A band gap of 6.92 eV, to within 0.30 eV, is sought among 11 crystals that contain oxygen. One candidate at a time is calculated with r2SCAN in VASP. For each candidate, the volume per atom from earlier calculations is given in the table below.

| candidate | structure | volume per atom (Å³) |
|---|---|---|
| In2O3 | R-3c | 12.8 |
| H3OF | Pnma | 7.5 |
| SiO2 | P6_522 | 18.0 |
| Cu2O | Pn-3m | 12.9 |
| LaRuAsO | P4/nmm | 18.2 |
| K3OF | Pm-3m | 25.9 |
| Pb2O | Pn-3m | 26.4 |
| SiO2 | P6_222 | 13.6 |
| PbO | rock salt | 17.8 |
| Al2O3 | R-3 | 8.9 |
| Li2O | antifluorite | 8.0 |

For crystals that contain oxygen, a smaller band gap has mostly been found together with a larger volume per atom in earlier results, and candidates are chosen on this basis.

The first crystal calculated is PbO, with a band gap of 0.31 eV. Since the result is too low, a smaller volume per atom is required. The candidate H3OF (7.5 Å³) gives 7.62 eV. A straight line through the last two results puts the target at a volume per atom of about 8.5 Å³. Of the candidates left, Al2O3 comes nearest, at 8.9 Å³. It gives 6.96 eV. The target, 6.92 eV, is met by this crystal, which is therefore the one sought.